**Step by step: screening crystals that contain selenium for their volume per atom**

We want to find, among 11 crystals that contain selenium, a crystal with a volume per atom of 21.887 Å³, allowing 0.600 Å³ either way. The volume per atom is calculated for one candidate after another with WC in GPAW.

The table below gives the mean atomic mass of each candidate, which we know beforehand.

| candidate | structure | mean atomic mass (u) |
|---|---|---|
| Mg2SeS | R-3m | 39.91 |
| K3NaSe2O6 | P-3 | 32.85 |
| Ga2CdSe4 | P-42m | 81.11 |
| PbSe | rock salt | 143.09 |
| BaTiSe3 | Amm2 | 84.42 |
| BaSe | CsCl type | 108.15 |
| Hg2TeSe | P3m1 | 151.94 |
| CdPbSe2 | P-4m2 | 119.39 |
| Sr2TeSe | P4/mmm | 95.45 |
| In2AgAsSe2 | I-4m2 | 95.06 |
| BeSnSeS | P3m1 | 59.69 |

Earlier results tell us something helpful about crystals that contain selenium: those with a higher mean atomic mass mostly have a larger volume per atom. We let this guide the search.

First up is Ga2CdSe4, for which we obtain 25.366 Å³. To bring the value down toward the target, we try BeSnSeS, with a lower mean atomic mass of 59.69 u. The result is 23.599 Å³. A linear estimate from the last two results suggests a mean atomic mass of about 38.94 u. Among the crystals still left, Mg2SeS is nearest, at 39.91 u. Its result is 18.849 Å³. The search is now finished, and it has not found the crystal we were after. From the rule behind the search and the values computed so far, the mean atomic mass should fall between 39.91 u and 59.69 u. Checking the remaining candidates shows that none of them is in this range. The nearest result came from BeSnSeS, at 23.599 Å³.